EAM calculations in LAMMPS are used to find the strain along [010] under uniaxial stress that gives FeCoPt (Imm2) a mean nearest-neighbour distance of 2.5378 Å. A result within 0.0003 Å counts as a match. No setting other than -1, 0, +1 and +2 % is open for a run.

At +1 %, the first result is 2.5285 Å. The result is too low. With only one point, the direction is unknown. A second run at 0 % gives 2.5370 Å. The last change moved the value the right way. Going further, to -1 %, gives 2.5377 Å. The result meets the target within the tolerance. No further runs are needed.